Which strain along [1-100] under uniaxial stress yields the wanted minimum direct gap for BN (P6_3/mmc)

At what strain along [1-100] under uniaxial stress does BN (P6_3/mmc) have a minimum direct gap of 3.543 eV, within 0.009 eV? optB88-vdW runs in VASP 6.6.1 are used to find out. At -3, -1.5, 0, +1.5 and +3 % a run is possible, and at no other setting.

At 0 %, the first result is 3.604 eV. Above target. A second run at -3 % is needed to see the direction, and it gives 3.655 eV. A straight line through the last two runs reaches the target near +3.6 %. The nearest available setting is +3 %, which gives 3.472 eV. The target lies between the results at 0 % and +3 %. So +1.5 %, between them, comes next. It gives 3.546 eV. Close enough to 3.543 eV. The search stops after four runs. By interpolation between runs, about +1.56 % would give exactly 3.543 eV.